We wish to determine the pressure that brings the volume per atom of AlBN2 (P-3m1) to 10.84 Å³, to within 0.08 Å³. The calculations are made in VASP 6.6.1 with PBE+D3(BJ). It should be kept in mind that runs are possible at 0, 1.5, 3, 4.5 and 6 GPa and at no other settings.

A first calculation is made at 0 GPa. The result is 12.24 Å³. The value so far is too high. We know that pressure lowers the volume per atom, so the next setting to try is 1.5 GPa. It gives 11.60 Å³. A linear estimate from the last two runs places the target near 3.3 GPa. The closest setting we can use is 3 GPa, and there the result is 11.20 Å³. If we draw a straight line through the last two runs, it meets the target at roughly 4.3 GPa. We therefore take the nearest available setting, 4.5 GPa, and obtain 10.88 Å³. Since this value is close enough to the target of 10.84 Å³, the search is complete. It took four runs.